The target is a volume per atom of 16.70 Å³, with a tolerance of 0.40 Å³. There are 10 crystals that contain hafnium to choose from. We calculate them one at a time, with PBEsol in the unnamed code. We already know the mean atomic mass of each candidate. They are shown in the table below.

| candidate | structure | mean atomic mass (u) |
|---|---|---|
| HfTi3CrN5 | I4mm | 44 |
| HfTa3Se5O3 | Pmm2 | 97 |
| HfSi2 | fluorite | 78 |
| Hf3Bi | P6_3/mmc | 186 |
| ZrHf4C5 | C2/m | 87 |
| Li2HfWO6 | P4/m | 47 |
| HfS | NiAs type | 105 |
| Hf3TiO8 | P-43m | 59 |
| HfTiCN | P4/mmm | 63 |
| HfTiPb2O6 | P2_1/c | 74 |

Earlier work on crystals that contain hafnium gives us a hint. If the mean atomic mass is higher, the volume per atom is mostly larger as well. We follow this hint when choosing.

Let us begin with HfTiCN. Its volume per atom is 10.77 Å³. This falls short of the target. Next we look for a higher mean atomic mass. We take HfS, whose mean atomic mass is 105 u. It yields 16.48 Å³. This crystal is the one we wanted. The search ends after two runs.